Searching crystals that contain ruthenium for a wanted degree of spin polarisation near the Fermi level

Out of 9 crystals that contain ruthenium, which one has a degree of spin polarisation near the Fermi level of 68.11 % (within 2.00 %)? To find out, we calculated the degree of spin polarisation near the Fermi level for the candidates one after the other, using r2SCAN in the unnamed plane-wave code. For each candidate, the mean nearest-neighbour distance is known from previous calculations:

| candidate | mean nearest-neighbour distance (Å) |
|---|---|
| Sr2TiRuO6 (I4/m) | 2.0953 |
| La2AlRuO6 (P4/mmm) | 2.0658 |
| Ba2TiRuO6 (Fm-3m) | 2.1572 |
| RuPbO3 (cubic perovskite) | 2.1456 |
| BaRuO3 (cubic perovskite) | 2.1772 |
| Ca2TiRuO6 (I4/m) | 2.0417 |
| TiRuPb2O6 (I4/m) | 2.1086 |
| SrRuO3 (cubic perovskite) | 2.1328 |
| Ru2SnPbO6 (P4/mmm) | 2.1345 |

Among crystals that contain ruthenium, earlier results show that a lower degree of spin polarisation near the Fermi level is mostly found where the mean nearest-neighbour distance is larger. This guided our choice.

We started with Ca2TiRuO6, which gives 100.00 %. This is higher than we want, so we went to Sr2TiRuO6, whose mean nearest-neighbour distance of 2.0953 Å is larger. We get 100.00 %. The value is above the target, so we picked Ba2TiRuO6, which has a larger mean nearest-neighbour distance (2.1572 Å). Its result is 100.00 %. Since this is too high, the next candidate should have a larger mean nearest-neighbour distance. We chose BaRuO3 (2.1772 Å) and got 56.64 %. We made four runs in total and did not find the crystal we were after. From what we have seen so far, and following the rule that guided the search, its mean nearest-neighbour distance should be somewhere between 2.1572 Å and 2.1772 Å. Unfortunately, no candidate we have not tried yet lies between those two values. The best we managed was 56.64 %, for BaRuO3.